This entry searches 10 crystals of space group R-3m that contain boron for a shear modulus of 196 GPa. A deviation of 2 GPa is accepted. Each candidate is calculated in turn with PBEsol in Quantum ESPRESSO 7.5. The formation energy of every candidate is known from earlier calculations. It is listed below.

| candidate | formation energy (eV/atom) |
|---|---|
| Ti2MoB6 | -0.9084 |
| Y2MgB6 | -0.4315 |
| Nb2VB6 | -0.7634 |
| ScZr2B6 | -1.0313 |
| Ta2VB6 | -0.7262 |
| TiV2B6 | -0.9034 |
| YHf2B6 | -0.9142 |
| ZrHf2B6 | -1.0848 |
| TiNb2B6 | -0.9219 |
| Ti2NbB6 | -1.0319 |

This search draws on earlier results for crystals of space group R-3m that contain boron. In those, the shear modulus was mostly lower when the formation energy was higher. The next candidate is chosen accordingly.

The calculation for TiV2B6 comes first. Its shear modulus is 262 GPa.

The target is lower. Hence Y2MgB6 is tried, whose formation energy is higher at -0.4315 eV/atom. Its value is 136 GPa.

The linear estimate from the last two results is a formation energy of roughly -0.6562 eV/atom. Ta2VB6, with -0.7262 eV/atom, is the closest of those left, and its result is 223 GPa.

No match was found. For the wanted crystal, the formation energy should lie between -0.7262 eV/atom and -0.4315 eV/atom. This follows from the results so far and from the rule that guided the search. No candidate left untried falls between these values. The result nearest to this range was that of Ta2VB6, at 223 GPa.